For Yb2SO (P4/mmm), the biaxial strain in the (001) plane giving a density of 9.16 g/cm³, to within 0.03 g/cm³, was sought through a series of calculations with PBEsol in VASP. At no setting other than -2, -1, 0, +1 and +2 % was a run possible.

The search began at 0 %, where the calculation gave 9.34 g/cm³. The value so far was too high. Since stretching a crystal usually lowers its density, the next run used +2 %, which gave 9.02 g/cm³. A straight line through the last two runs reached the target at about +1.1 %. The nearest available setting, +1 %, gave 9.18 g/cm³. The target was reached at +1 %, where the result was 9.18 g/cm³. In total, three runs were made.